### Finding the strain along [001] under uniaxial stress that gives Ba2TiVO6 (P4/mmm) a chosen maximum atomic spin moment

At what strain along [001] under uniaxial stress does the maximum atomic spin moment of Ba2TiVO6 (P4/mmm) come to 0.607 μB, give or take 0.007 μB? This search answers the question with PBEsol calculations run in VASP. Runs are available at 0, +1, +2 and +3 % and at no other settings.

A first calculation at 0 % returns 0.518 μB.

With the starting setting at the edge of what is available and its result below the target, the search can only proceed in one direction. It moves to +1 %, where the calculation returns 0.545 μB.

Drawing a straight line through the last two points puts the target near +3.3 %. We run the closest available setting, +3 %, and obtain 0.665 μB.

A straight line through the last two runs reaches the target at about +2.0 %. The nearest available setting is +2 %, which gives 0.603 μB.

This is within the tolerance, so the search is complete.